Search over biaxial strain in the (001) plane for a wanted volume per atom of LuAlGa2O6 (Cm)

The question was at which biaxial strain in the (001) plane the volume per atom of LuAlGa2O6 (Cm) reaches 11.207 Å³, within 0.050 Å³. It was answered by calculations with PBE+D3(BJ) in SIESTA 5.4.2. The answer has to be looked for among -3, -1.5, 0, +1.5 and +3 %, since runs are possible at these settings only.

First, a run at 0 % was made, giving 11.704 Å³. It is known that stretching a crystal usually gives it more volume. With the current value too high, the search was therefore moved to -1.5 %, where 11.456 Å³ was found. A straight line through the last two runs reaches the target at about -3.0 %. The nearest available setting, -3 %, was run next and gave 11.217 Å³. With this result the target of 11.207 Å³ is reached within the tolerance, and the search was ended after three runs.